### LiIr3 (Imm2): share of Ir replaced by Pd required for a target lattice parameter c

Calculations with PET-OMat-S in UPET determine at which share of Ir replaced by Pd the lattice parameter c of LiIr3 (Imm2) reaches 4.6910 Å within 0.0007 Å. Computations were restricted to 0, 3.7, 6.67 and 16.67 %.

Starting at 16.67 %, the result is 4.6739 Å. The value from the first run, made at an extreme setting, is below the target. The search therefore moves to the settings on one side, starting with 3.7 %, which gives 4.6894 Å. The last step went the right way but not far enough, so the next run is at 0 %, further on. It gives 4.6928 Å. The target of 4.6910 Å falls between the results for 0 % and 3.7 %, two adjacent settings, and no available setting reaches it within tolerance. The closest run is 3.7 %, giving 4.6894 Å. Straight-line interpolation puts the target at roughly 2.0 %.

For reference, the complete sequence of runs is tabulated below.

| share replaced (%) | c (Å) |
|---|---|
| 16.67 | 4.6739 |
| 3.7 | 4.6894 |
| 0 | 4.6928 |